**Screening crystals that contain nitrogen by density of states near the Fermi level**

The question is which of 13 crystals that contain nitrogen comes within 0.020 states/eV per atom of a density of states near the Fermi level of 0.397 states/eV per atom. Calculations with PBEsol in SIESTA 5.4.2 check one candidate at a time.

The table lists the volume per atom of every candidate, taken from earlier calculations.

| candidate | structure | volume per atom (Å³) |
|---|---|---|
| Zr2Ti2NbN5 | Immm | 10.67 |
| TaVCN | R3m | 9.85 |
| Ga2AsN | Pmn2_1 | 16.51 |
| GaInAsN | P3m1 | 19.28 |
| ZrW2MoN4 | P3m1 | 10.39 |
| ZrMoN2 | R-3m | 10.87 |
| Hf3TiCN3 | I4mm | 11.21 |
| HfMo3N4 | P-6m2 | 10.30 |
| InNi3N | Pm-3m | 11.26 |
| Mn2HN | R-3m | 7.36 |
| La2PN | P4/nmm | 23.68 |
| VMoN2 | P-3m1 | 9.18 |
| Ti2InN3 | P-3m1 | 10.53 |

Earlier results on crystals that contain nitrogen guide the selection. Where the volume per atom is larger, the density of states near the Fermi level is mostly lower.

The first candidate is Ti2InN3, with a density of states near the Fermi level of 0.295 states/eV per atom.

The result stays under the target. The next candidate, Mn2HN, has a smaller volume per atom (7.36 Å³) and gives 0.463 states/eV per atom.

The last two results, joined by a straight line, call for a volume per atom near 8.61 Å³. Among the candidates left, VMoN2 at 9.18 Å³ comes nearest and gives 0.463 states/eV per atom.

Since the value is too high, we choose ZrW2MoN4, whose volume per atom is larger at 10.39 Å³. Its result is 0.360 states/eV per atom.

The linear estimate from the last two results is a volume per atom of about 9.96 Å³. The nearest remaining candidate is TaVCN, at 9.85 Å³, which gives 0.412 states/eV per atom.

This is the crystal sought. The search takes five runs in all.